This memo describes a search for the pressure at which Y2CdSe4 (P3m1) has a density of 4.397 g/cm³, with a tolerance of 0.007 g/cm³. The calculations use revTPSS in VASP. Only the following settings can be evaluated: 0, 0.5, 1 and 1.5 GPa.

An initial run is made at 0 GPa and gives 4.251 g/cm³.

With the result too low, the next setting is chosen on the side indicated by physics: pressure raises the density. The run at 0.5 GPa returns 4.302 g/cm³.

Drawing a straight line through the two most recent results gives an estimate of about 1.43 GPa. At 1.5 GPa, the nearest setting available, the value is 4.400 g/cm³.

This meets the tolerance, and the search is complete after three runs.

For reference, the complete set of runs is tabulated below in the sequence in which they were carried out.

```
pressure (GPa)  density (g/cm³)
0                         4.251
0.5                       4.302
1.5                       4.400
```